Which of 14 crystals of space group P-6 has a longitudinal speed of sound of 5.219 km/s, within 0.100 km/s? The longitudinal speed of sound is calculated with MACE-MPA-0 in MACE 0.3.16, one candidate at a time.

Earlier calculations give the mean nearest-neighbour distance of each candidate:

\begin{tabular}{lr}
\hline
candidate & mean nearest-neighbour distance (Å) \\
\hline
Pd3Ir3Si2Ge & 2.471 \\
Ni6As2P & 2.292 \\
Pd3Ru3Si2Ge & 2.475 \\
TiTaWN3 & 2.057 \\
Ti3Si3N8 & 1.787 \\
LaY3Cl12 & 2.798 \\
Co6SiGeSn & 2.316 \\
Co3Pd3Si2Ge & 2.376 \\
Ta2VN3 & 2.039 \\
Y6FeCu3 & 2.816 \\
Nb3Co3Si2Ge & 2.449 \\
Ti3Ni3SiGe2 & 2.429 \\
La2Br3Cl3 & 3.021 \\
Hf3Rh3SiGe2 & 2.585 \\
\hline
\end{tabular}

The choice is guided by earlier results for crystals of space group P-6: where the mean nearest-neighbour distance is larger, the longitudinal speed of sound is mostly lower.

A first calculation, for Ti3Si3N8, returns 7.332 km/s.

Since the result exceeds the target, Ti3Ni3SiGe2 follows, with a larger mean nearest-neighbour distance of 2.429 Å, and yields 6.190 km/s.

Linear estimate: a mean nearest-neighbour distance near 2.975 Å. The closest remaining candidate is La2Br3Cl3 at 3.021 Å, which yields 3.348 km/s.

Drawing a straight line through the last two points suggests a mean nearest-neighbour distance of roughly 2.631 Å, so Hf3Rh3SiGe2 (2.585 Å) is next. It gives 4.994 km/s.

From the last two results, a straight line points to a mean nearest-neighbour distance near 2.525 Å. Running Pd3Ru3Si2Ge, at 2.475 Å, gives 5.248 km/s.

This crystal is the one sought, matching 5.219 km/s. The search ends after five runs.